Biaxial strain in the (0001) plane as a means to set the mean nearest-neighbour distance of GeSn (R-3m)

At which biaxial strain in the (0001) plane does the mean nearest-neighbour distance of GeSn (R-3m) come to 2.6525 Å, within 0.0010 Å? This is answered with r2SCAN in GPAW 26.7.0. The available runs are limited to 0, +1, +2 and +3 %.

A first run is made at 0 %. The result is 2.6233 Å. The next run uses +2 % and gives 2.6464 Å. This choice follows from the last result, which was too low, and from the fact that stretching a crystal usually moves its atoms apart. The value moved toward the target but did not reach it. So the next run is at +3 %, further along. It gives 2.6521 Å. The result is close enough to the target. The search took three runs.